The aim is to find the pressure at which Ti2Cd2P3Cl3 (C2/m) has a lattice parameter b of 3.504 Å, within 0.008 Å. Method: PET-OMat-S+D3(BJ) in UPET. The search is limited to 0, 1.5, 3, 4.5 and 6 GPa, as runs at other settings are not possible.

Starting at 6 GPa gives 3.446 Å. The value so far is too low. Since pressure usually shortens the lattice parameters, the next setting is 4.5 GPa. It gives 3.482 Å. A linear estimate from the last two runs puts the target near 3.6 GPa. The closest setting, 3 GPa, gives 3.523 Å. Between 3 GPa and 4.5 GPa the result crosses 3.504 Å, yet neither setting lands within the tolerance. No setting in between is available. The nearest result is 3.523 Å, from 3 GPa. Interpolating linearly gives about 3.7 GPa.